### Matching a wanted net spin moment per atom within crystals of space group Pmmm

I looked for a crystal among 10 crystals of space group Pmmm whose net spin moment per atom is 1.231 μB to within 0.040 μB, computing one at a time with WC in SIESTA 5.4.2. The structures were relaxed with PBE beforehand. The density of states near the Fermi level of every candidate is already known from previous calculations:

| candidate | DOS within 0.2 eV of the Fermi level (states/eV per atom) |
|---|---|
| FeCoNiRe | 1.356 |
| FeNi2Pt | 1.039 |
| Fe2NiPt | 0.646 |
| MnNi2Pt | 1.219 |
| FeCoNiPd | 0.791 |
| Co2PdPt | 1.263 |
| MnNi3 | 1.217 |
| CoNi2Pt | 1.240 |
| FeNiPdPt | 0.795 |
| MnRu3 | 1.108 |

Earlier results for crystals of space group Pmmm show that a higher density of states near the Fermi level mostly goes with a smaller net spin moment per atom, which guides the choice here.

I started with Co2PdPt. Its net spin moment per atom comes out as 1.146 μB.

Fell short. Next, MnNi3, whose density of states near the Fermi level is lower at 1.217 states/eV per atom, gives 1.242 μB.

It matches 1.231 μB, which ends the search after two runs.